## Search over share of Se replaced by Te for a target band gap in Pt2SnSe4S2 (single layer)

Goal: a band gap of 1.36 eV (within 0.04 eV) for Pt2SnSe4S2 (single layer), reached by changing the share of Se replaced by Te. Calculations were done with LDA in GPAW. The possible settings were 0, 25, 50, 75 and 100 %, and runs were restricted to these.

At 75 %, the first calculation gave 1.17 eV. Too low. With only one point the direction was unclear, so we ran a second calculation at 100 %, which gave 1.08 eV. A linear estimate from the last two runs gave about 22 %. At 25 %, the nearest available setting, the result was 1.47 eV. Drawing a straight line through the last two results put the target near 46 %. The closest setting we could use was 50 %. It gave 1.28 eV. We found no setting that hit 1.36 eV within the tolerance. The neighbouring settings 25 % and 50 % fell on either side of it, and the closer result came from 50 %, at 1.28 eV. A straight line through both results crossed the target near 39 %.